Tuning the volume per atom of Ti3NbSi4 (Pmmm) by biaxial strain in the (100) plane

This protocol describes a search for the biaxial strain in the (100) plane at which the volume per atom of Ti3NbSi4 (Pmmm) equals 14.939 Å³ within 0.030 Å³. All runs use PET-MAD-S 1.6 in UPET. For this question, only the settings -1.5, -0.75, 0, +0.75 and +1.5 % are open to us in the runs.

We start at 0 % and obtain 14.789 Å³.
Known from physics: stretching a crystal usually gives it more volume. With the current value too low, the search moves to +0.75 % and obtains 14.941 Å³.
The target is reached within the tolerance after two runs, and the search is complete.